The biaxial strain in the (110) plane required for ZrTi3O8 (P-4m2) to have a volume per atom of 12.070 Å³, within a tolerance of 0.020 Å³, is found through a series of rigid-ion Morse calculations in LAMMPS. Calculations are available only at the settings -3.6, -2.4, -1.2 and 0 %.

Starting at -2.4 %, the calculation returns 11.900 Å³. It is known that stretching a crystal usually gives it more volume. As the result so far is too low, the search moves to 0 %, where the value is 12.215 Å³. A straight line through the last two runs reaches the target at about -1.1 %. The nearest available setting is -1.2 %, which gives 12.058 Å³. The result therefore matches the target of 12.070 Å³ within the tolerance, and no further runs are needed.

The runs are summarized below in the sequence in which they were made.

```
strain (%),volume per atom (Å³)
-2.4,11.900
0,12.215
-1.2,12.058
```